# LaInAg2 (Heusler): adjusting share of In replaced by Mg to reach a required density of states near the Fermi level

We seek the share of In replaced by Mg for which the calculated density of states near the Fermi level of LaInAg2 (Heusler) equals 0.708 states/eV per atom within 0.010 states/eV per atom. All runs use r2SCAN in the unnamed plane-wave code. Only the settings 0, 25, 50, 75 and 100 % can be computed.

The first run, at 50 %, gives 0.585 states/eV per atom. This is too low. One run does not show which direction to take, so a second run is made at 0 %, giving 0.411 states/eV per atom. The last two results, joined by a straight line, meet the target at about 85 %. At 75 %, the available setting closest to this, the result is 0.659 states/eV per atom. A straight line through the last two points puts the target near 90 %. We run at 100 %, the nearest available setting, and obtain 0.708 states/eV per atom. This meets the target of 0.708 states/eV per atom within the tolerance. The search is complete.

For reference, the runs described so far are listed below in chronological order.

```
share replaced (%)  DOS within 0.4 eV of the Fermi level (states/eV per atom)
50                                                                      0.585
0                                                                       0.411
75                                                                      0.659
100                                                                     0.708
```